Sought among 9 crystals that contain indium: a minimum direct gap of 1.9 eV, within 0.1 eV. Candidates are calculated one at a time with r2SCAN in VASP. The structures used had been relaxed with PBE.

Candidates and their known mean atomic mass:

| candidate | structure | mean atomic mass (u) |
|---|---|---|
| AlGa3In2P6 | Cm | 54 |
| ScZnInO4 | R3m | 41 |
| CsTi2InO6 | P4/mmm | 44 |
| In2Cd3SiO8 | Cm | 52 |
| ZrAlIn2BO6 | R3m | 41 |
| In2Se3 | Imm2 | 93 |
| ScAlInN3 | P-3m1 | 38 |
| LuInSi2O7 | C2 | 42 |
| Sc3AlIn2N6 | P3m1 | 40 |

For crystals that contain indium, earlier results link a higher mean atomic mass mostly to a smaller minimum direct gap. The choice of candidates follows this.

First candidate: CsTi2InO6, 1.7 eV. Since the result falls short, the next pick has a lower mean atomic mass: Sc3AlIn2N6 at 40 u, yielding 1.9 eV. This crystal is the one looked for, and the search ends here.